To find which of 15 copper-doped crystals reaches a substitution energy of 2.35 eV within 0.07 eV, the candidates are calculated one by one with MACE-MPA-0 in MACE 0.3.16. From earlier calculations, the distance to the site's neighbours is available for every candidate. These values appear in the table that follows.

```
candidate   crystal structure                                                                defect  mean distance to neighbours (Å)
CoSi2                fluorite                                            Cu-doped, cell of 24 atoms                            2.423
PdSe2                    Pa-3                                            Cu-doped, cell of 24 atoms                            2.621
Al2CoRh                P4/mmm                                            Cu-doped, cell of 32 atoms                            2.540
CoP3                     Im-3                                            Cu-doped, cell of 32 atoms                            2.347
AlCo                CsCl type                                            Cu-doped, cell of 32 atoms                            2.516
Cd6Se5S                    R3                                            Cu-doped, cell of 24 atoms                            2.462
AlNi                     R-3m  Cu-doped, +1.6% biaxial strain in the (0001) plane, cell of 32 atoms                            2.654
LiZnFe2As2               P4mm                                            Cu-doped, cell of 24 atoms                            2.693
MnAu                CsCl type                                            Cu-doped, cell of 32 atoms                            2.782
SiS2                    I-42d                                            Cu-doped, cell of 24 atoms                            2.222
Al3CoNi2                P-3m1                                            Cu-doped, cell of 36 atoms                            2.543
CoSi                    P2_13                                            Cu-doped, cell of 32 atoms                            2.553
Co3Ni2Si10               C2/m                                            Cu-doped, cell of 30 atoms                            2.410
PdPtSi           half-Heusler                                            Cu-doped, cell of 24 atoms                            2.466
AlAs              zinc blende                                            Cu-doped, cell of 32 atoms                            2.388
```

Within copper-doped crystals, earlier results show that the substitution energy is mostly lower where the distance to the site's neighbours is larger. This tendency guides the selection.

With Cu-doped SiS2 as the first candidate, the result is 3.48 eV. With the value too high, Cu-doped Co3Ni2Si10 follows, having a larger distance to the site's neighbours of 2.410 Å. It gives 1.99 eV. A straight line through the last two results puts the target at a distance to the site's neighbours of about 2.365 Å. Of the candidates left, Cu-doped CoP3 comes nearest at 2.347 Å, and it gives 2.33 eV. This crystal is therefore the one that was sought.